This entry seeks the biaxial strain in the (001) plane at which NaLiC2 (C2/c) has a minimum direct gap of 5.01 eV. A deviation of 0.01 eV is accepted. The runs use mBJ in VASP. The crystal structures had been relaxed beforehand with PBE. Runs are available only at the following settings: -1.5, -0.75, 0, +0.75 and +1.5 %.

At +0.75 % the result is 4.97 eV. This falls short of the target. A second setting is tried to see the trend. At 0 % the result is 4.95 eV. Drawing a straight line through the last two results gives about +2.25 %. The closest setting available is +1.5 %. It yields 5.01 eV. This is close enough to the target. No further runs are needed.

The table below lists all runs in the order in which they were made.

```
strain (%),minimum direct gap (eV)
0.75,4.97
0,4.95
1.5,5.01
```